We now ask which of 13 crystals that contain oxygen has an elastic constant C11 of 414.59 GPa, within 10.00 GPa. The elastic constant C11 is calculated with SevenNet-l3i5+D3(BJ) in SevenNet 0.13.0, one candidate at a time. For reference, we list the formation energy of each candidate. These values come from earlier calculations.

| candidate | formation energy (eV/atom) |
|---|---|
| RbNaTa2O6 (P4/mmm) | -2.66 |
| Na2InH4BrO4 (P4/nmm) | -1.38 |
| CdSnO3 (R32) | -1.47 |
| La2YScO6 (R3) | -3.56 |
| K4TaSbO6 (P3) | -1.97 |
| Rb3Ta3B2O12 (P-62m) | -2.66 |
| Sc2AlInO6 (P-6m2) | -2.88 |
| Y2AlGa3In2O12 (R3) | -2.33 |
| AlAsO3 (R3m) | -2.07 |
| Zr2SiGeO8 (I-4m2) | -2.85 |
| ScAl2GaO6 (P-3m1) | -2.90 |
| TiSnO3 (P4mm) | -2.34 |
| Al2GaInO6 (R3) | -2.40 |

The choice is guided by what earlier results show for crystals that contain oxygen. Within this group, a higher formation energy mostly comes with a lower elastic constant C11.

The calculation for Al2GaInO6 comes first and gives 369.79 GPa. Since the value is too low, the next candidate should have a lower formation energy. We take RbNaTa2O6, with -2.66 eV/atom, which gives 420.86 GPa. The result lies within the tolerance, which makes this the crystal sought. No further candidates need to be checked.